The question considered here is which biaxial strain in the (010) plane brings the strain normal to the plane of YSc3AlN5 (Cm) to −0.28 %, to within 0.06 %. It is answered by calculations in UPET 0.3.1 with PET-OMat-S+D3(BJ). Runs were possible at -1, -0.5, +0.5 and +1 % only, and the discussion below is confined to these settings.

Beginning at −1 %, the first run returns 0.61 %. At −0.5 %, the calculation gives 0.32 %. This setting was selected because the preceding value was too high and because a crystal that is stretched in a plane usually gets thinner across it. The straight line defined by the last two results crosses the target at roughly +0.53 %. The run at +0.5 %, the nearest setting, gives −0.31 %. The deviation from the target is within the tolerance. The search is accordingly complete after three runs.

The entries below correspond to the runs just described and are given in the order of execution.

| strain (%) | normal strain (%) |
|---|---|
| −1 | 0.61 |
| −0.5 | 0.32 |
| 0.5 | −0.31 |